Finding a target maximum atomic spin moment among crystals that contain barium

Among 13 crystals that contain barium, the search looks for one with a maximum atomic spin moment of 0.6 μB (within 0.1 μB). Each candidate is calculated separately with r2SCAN in the unnamed plane-wave code. All crystal structures in this set come from an earlier relaxation with PBEsol. Earlier calculations give the density of states near the Fermi level for every candidate, as shown in the following table.

| candidate | DOS within 0.2 eV of the Fermi level (states/eV per atom) |
|---|---|
| Ba2VCrO6 (P4/mmm) | 0.286 |
| Ba2VFeO6 (Pmm2) | 0.178 |
| BaCaRu2O6 (P4/mmm) | 0.235 |
| BaRuO3 (cubic perovskite) | 0.255 |
| Ba2VMnO6 (Pmm2) | 0.141 |
| BaTiGa4 (P6/mmm) | 0.432 |
| Ba2MnFeO6 (P4/mmm) | 0.104 |
| Ba2CrNiO6 (P4/mmm) | 0.403 |
| Ba2MnCrO6 (P4/mmm) | 0.369 |
| BaCo2As2 (I4/mmm) | 0.623 |
| BaCaRu2O6 (Pm) | 0.241 |
| BaMn2P2 (I4/mmm) | 0.511 |
| Ba2VMnO6 (P4/mmm) | 0.182 |

Within crystals that contain barium, previous results show an opposite trend between the two properties: as the density of states near the Fermi level increases, the maximum atomic spin moment mostly decreases. The next candidate is chosen with this in mind.

The first candidate is BaRuO3, and its maximum atomic spin moment comes out as 1.2 μB. That is above the target. The next candidate therefore has a higher density of states near the Fermi level: Ba2MnCrO6, at 0.369 states/eV per atom, which gives 2.7 μB. Contrary to the rule of thumb, Ba2MnCrO6 moved the result away from the target. The density of states near the Fermi level alone does not decide the outcome, and the search goes on. To bring the result down, the search picks a crystal with a higher density of states near the Fermi level: BaCo2As2 (0.623 states/eV per atom). It gives 0.6 μB. This crystal meets the target of 0.6 μB, which ends the search.